We search 12 films that contain antimony for a minimum direct gap of 1.42 eV, allowing a tolerance of 0.04 eV. Each candidate is treated individually with Quantum ESPRESSO 7.5 at the PBE level. The following table gives the mean nearest-neighbour distance of the candidates, taken from previous calculations.

| candidate | crystal structure | film | mean nearest-neighbour distance (Å) |
|---|---|---|---|
| In5Sb2As3(100) | Imm2 | 9.0 Å | 2.7027 |
| Na3Li3Sb2(11-20) | P3m1 | 7.6 Å | 2.9277 |
| In2SbP(11-20) | R3m | 6.7 Å | 2.6422 |
| BaHfBiSb(11-20) | R3m | 4.4 Å | 3.0113 |
| La2AgIrSb2(11-20) | R3m | 9.5 Å | 2.7609 |
| PbSbBrO2(100) | I4mm | 7.9 Å | 2.3420 |
| Ga3SbAsP(11-20) | P3m1 | 8.2 Å | 2.4558 |
| Na3Sb(0001) | P6_3/mmc | 9.5 Å | 3.1080 |
| Al2SbAs(11-20) | P3m1 | 8.4 Å | 2.5096 |
| AlInSbP(11-20) | P3m1 | 4.3 Å | 2.4612 |
| InSb(110) | zinc blende | 4.7 Å | 2.8255 |
| AlSb(110) | zinc blende | 13.2 Å | 2.6815 |

The choice of the next candidate is informed by earlier results for films that contain antimony, in which the minimum direct gap tends to be smaller where the mean nearest-neighbour distance is larger.

For the first candidate, InSb(110), the calculation yields 1.33 eV.

The value lies below the target. The next candidate, La2AgIrSb2(11-20), has a smaller mean nearest-neighbour distance of 2.7609 Å and gives 0.33 eV.

Contrary to the rule of thumb, La2AgIrSb2(11-20) moved the result away from the target. Evidently the mean nearest-neighbour distance does not account for everything, and the search goes on. With the result too low, PbSbBrO2(100) is selected for its smaller mean nearest-neighbour distance (2.3420 Å). Its calculated value is 1.95 eV.

A linear estimate places the target at a mean nearest-neighbour distance of about 2.4790 Å. Among the candidates still available, AlInSbP(11-20) (2.4612 Å) lies nearest and returns 1.64 eV.

A straight line through the last two results places the target at a mean nearest-neighbour distance of about 2.5458 Å. Among the remaining candidates, Al2SbAs(11-20) (2.5096 Å) comes closest and gives 1.43 eV.

Its result meets the target of 1.42 eV, so this is the crystal that was looked for.